To find the uniaxial strain along z at which the pressure of BeTe (zinc blende) is -0.32 GPa, within 0.10 GPa, I ran a series of calculations with LDA in the unnamed code. I should add that I can only run the calculations at -3, -2.5, -2, -1.5, -1, -0.5, +0.5, +1, +1.5, +2, +2.5 and +3 % and at nothing in between.

I started at -2.5 % and got 1.70 GPa.
Since the value was too high and stretching a crystal lowers the pressure in it, the sensible next step was -0.5 %. It gave 0.33 GPa.
On a straight line through the previous two points the target falls at about +0.45 %. Taking the nearest setting, +0.5 %, gave -0.31 GPa.
Since this lies within the tolerance, the search was complete after three runs.